The aim is to identify, from 9 crystals that contain palladium, a crystal whose density equals 7.75 g/cm³ with a tolerance of 0.07 g/cm³. Candidates are calculated one after another with MACE-MPA-0 in MACE 0.3.16. Known values of the mean atomic mass for all candidates are summarised as follows.

```
candidate            mean atomic mass (u)
AuPd (Fd-3m)                          152
Fe2Co2NiPd (P4/mmm)                    66
ZrTi3Pd4Sn4 (P-43m)                    95
Pd4SiGe (C2/m)                         88
FeCoPd2 (I-4m2)                        82
Zn4Ni2PdPt (Pmmm)                      85
Co8PdRu (P2/c)                         68
FeCo2Ni3Pd2 (Pm)                       70
NiAu2PdSn4 (P-3m1)                    129
```

For crystals that contain palladium, earlier data suggest that the density is mostly higher where the mean atomic mass is higher, which is used to direct the search.

NiAu2PdSn4 is calculated first and gives 10.08 g/cm³.

With the value too high, a lower mean atomic mass is sought, and ZrTi3Pd4Sn4 (95 u) is selected. It returns 7.70 g/cm³.

Agreement with 7.75 g/cm³ is achieved within the tolerance, identifying this crystal as the one sought.